For MgZnO2 (R3m), the biaxial strain in the (0001) plane is sought that brings the minimum optical phonon frequency to 123.45 cm⁻¹, within 0.60 cm⁻¹, using PBEsol calculations in the unnamed plane-wave code. No setting other than -1.2, 0, +1.2 and +2.4 % can be run.

Run one, at 0 %: 115.71 cm⁻¹.

The value lies below the target. With one point the direction is unknown, so a second run follows at +1.2 %, giving 119.79 cm⁻¹.

By a linear estimate the target lies at about +2.3 %. The run at +2.4 %, the nearest setting, gives 123.28 cm⁻¹.

This matches the target within the tolerance. The search ends here, after three runs.